## Cs2O (R-3m): biaxial strain in the (0001) plane required for a given band gap

Task: find the biaxial strain in the (0001) plane that brings the band gap of Cs2O (R-3m) to 1.102 eV (tolerance 0.008 eV). Method: PBEsol, program: VASP. Only the following settings are available for calculation: -3.6, -2.4, -1.2 and 0 %.

The first run, at 0 %, gives 0.931 eV.

The first run used a setting at one end of the range, and its value was too low. Only settings on one side remain, so the next run uses -2.4 %. It gives 1.021 eV.

The linear estimate from the last two runs is about -4.6 %. The next run is at the nearest setting, -3.6 %, and gives 1.099 eV.

This meets the target: at -3.6 %, the value is 1.099 eV. The search took three runs.